**Search for the biaxial strain in the (100) plane that gives Si2GeSnO8 (Pm) the wanted band gap**

At which biaxial strain in the (100) plane does the band gap of Si2GeSnO8 (Pm) reach 3.26 eV, within 0.02 eV? This was determined with r2SCAN calculations in GPAW 26.7.0. Only the settings -2.25, -1.5, -0.75 and 0 % were accessible in the calculations.

At 0 %, the initial value is 3.16 eV. Here the opening run sat at a limit of the range and came out too low. The search therefore turns to the remaining side, where −0.75 % gives 3.27 eV. With 3.27 eV at −0.75 %, the target is met after two runs.